This memo tracks a search through 11 crystals of space group P1 for a volume per atom of 26.7 Å³, within 0.8 Å³. Each candidate is run separately with PBE in VASP.

The table gives the mean atomic mass of each candidate, which is known in advance.

| candidate | mean atomic mass (u) |
|---|---|
| GaAlN2 | 31.2 |
| ZrF2 | 43.1 |
| TiGeSe4 | 72.7 |
| Ni8Si7 | 44.4 |
| SiC7 | 14.0 |
| Si3Bi2TeSe2 | 98.5 |
| Hf2SnTe6 | 137.9 |
| Mg3Zn7S10 | 42.6 |
| TaW2N4 | 86.4 |
| Zn5Be2CdHg4Te12 | 116.3 |
| Rb3NaO2 | 51.9 |

For crystals of space group P1, earlier results point to a trend: the mean atomic mass and the volume per atom mostly rise together. So a higher mean atomic mass suggests a larger volume per atom, and we pick accordingly.

We start with TaW2N4. Its volume per atom is 10.9 Å³. That is too low, so we move to a crystal with a higher mean atomic mass: Zn5Be2CdHg4Te12, at 116.3 u. It gives 31.1 Å³. A straight line through the last two results puts the target at a mean atomic mass of about 109.8 u. Of the crystals left, Si3Bi2TeSe2 comes nearest, at 98.5 u, and it gives 26.3 Å³. So this is the one, and the search ends here.